For ThO2 (Pnma), the strain along [010] under uniaxial stress that gives a volume per atom of 13.80 Å³, within 0.01 Å³, is sought with r2SCAN calculations in the unnamed plane-wave code. Available settings for runs: -2, -1, 0, +1 and +2 %, and none in between.

At 0 %, the result is 13.73 Å³. It is known that stretching a crystal usually gives it more volume. With the current value too low, the next setting is +2 %, giving 13.86 Å³. On a straight line through the last two points, the target lies at about +1.1 %. A run at the nearest setting, +1 %, gives 13.80 Å³. That meets the target of 13.80 Å³ within tolerance. The search stops here, after three runs.